## Ge2As2Te5 (P-3m1): the biaxial strain in the (0001) plane required for a prescribed volume per atom

For Ge2As2Te5 (P-3m1), we searched for the biaxial strain in the (0001) plane yielding a volume per atom of 28.389 Å³ within 0.060 Å³, with each run calculated at the rev-vdW-DF2 level in VASP. Runs can be carried out only at 0, +1.5, +3 and +4.5 %, with no intermediate settings.

A first calculation at 0 % gives a value of 27.631 Å³.

It is known that stretching a crystal usually gives it more volume. As the value reached so far is too low, the search moves to the side this points to, where +3 % gives 28.383 Å³.

This value is within the tolerance, so the search ends after two runs.